A crystal with a band gap of 1.28 eV, to within 0.10 eV, is to be found among 15 crystals that contain zinc. Each candidate is calculated in turn with PBE in VASP 6.6.1. The geometries were taken from an earlier relaxation with r2SCAN. Known values of the mean atomic mass for the candidates are given in the following table.

| candidate | structure | mean atomic mass (u) |
|---|---|---|
| ZnIn2Se4 | Aem2 | 87.3 |
| Mg6ZnO7 | R-3m | 23.1 |
| ZnCu2GeTe4 | I-42m | 96.9 |
| Zn2Pb3Te4Se | C2/m | 134.2 |
| Zn6TeSe3S2 | P2 | 68.4 |
| CdZnS2 | R3m | 60.5 |
| ZnCd3HgSe5 | Cm | 99.8 |
| NaZnF3 | Pnma | 29.1 |
| HfZn4SiO8 | I-4 | 42.6 |
| ZnAg2SnS4 | Pmn2_1 | 66.0 |
| ZnSiN2 | R-3m | 30.4 |
| CaZn2O3 | I4/mmm | 36.5 |
| MgZnAl2Ga2O8 | Imm2 | 29.4 |
| Zn4SiSnO8 | I-4 | 38.3 |
| MgZn8CdSe10 | P3m1 | 72.5 |

A trend known from earlier results for crystals that contain zinc was used: a higher mean atomic mass mostly goes with a smaller band gap. NaZnF3 is calculated first. A band gap of 3.87 eV is obtained. The last value lies above the target. Moving to a higher mean atomic mass, ZnIn2Se4 (87.3 u) is calculated, and 0.97 eV is obtained. A straight line through the last two results puts the target at a mean atomic mass of about 81.1 u. Of the remaining candidates, MgZn8CdSe10 comes closest (72.5 u), and it gives 0.99 eV. With the result too low, ZnAg2SnS4 is taken next, as its mean atomic mass of 66.0 u is lower. It gives 0.44 eV. Against expectation, ZnAg2SnS4 gives a value further from the target. The mean atomic mass thus does not account for everything, and further candidates are calculated. Since the value is too low, a candidate with a lower mean atomic mass is chosen. HfZn4SiO8 (42.6 u) gives 2.50 eV. A straight line through the last two results puts the target at a mean atomic mass of about 56.5 u. Of the remaining candidates, CdZnS2 comes closest with 60.5 u, and it gives 1.34 eV. The target of 1.28 eV is matched within the tolerance by this crystal, and the search was closed after six runs.